Calculations (PBEsol, Quantum ESPRESSO) are used to find at which share of Rb replaced by Li the Young's modulus of RbI (rock salt) equals 37 GPa, to within 1 GPa. The available settings are limited to 0, 25, 75 and 100 %.

At 25 %, 15 GPa is obtained. Too low, but one run does not show which way to go. At 0 %, 14 GPa is obtained.

Moving the other way, to 75 %, a value of 23 GPa is obtained. The value moved toward the target without reaching it. At 100 %, further along, 37 GPa is obtained. This is within the tolerance, and the search ends.